This search looks for the biaxial strain in the (010) plane that gives Al3InO6 (Cm) a band gap of 3.05 eV, within 0.02 eV. All runs use LDA in SIESTA 5.4.2. The crystal structures had been relaxed with r2SCAN before these calculations. Only a fixed set of settings is available for runs, namely 0, +0.8, +1.6 and +2.4 %.

At +1.6 %, the first calculation gives 2.94 eV. That falls short of the target. To see which way to go we need a second run, at +2.4 %, and it gives 2.84 eV. Drawing a straight line through the last two results puts the target near +0.72 %. We run the closest setting, +0.8 %, and get 3.04 eV. With that, the result is inside the tolerance and no further runs are needed.